Finding the biaxial strain in the (010) plane that gives AlCo (C2/m) a chosen density

Calculations with PBE in GPAW 26.7.0 are used to find the biaxial strain in the (010) plane at which the density of AlCo (C2/m) comes to 5.95 g/cm³, within 0.01 g/cm³. For this question the available settings are -2, -1, 0, +1 and +2 %. No other values can be computed.

A first run is made at 0 %. It gives 5.87 g/cm³. Here the value is too low, and stretching a crystal usually lowers its density. This points to -2 % as the next setting, which yields 6.03 g/cm³. Drawing a straight line through the two latest points puts the target at roughly -1.0 %. At -1 %, the nearest available setting, the result is 5.95 g/cm³. The result lies within the tolerance, and the search stops here.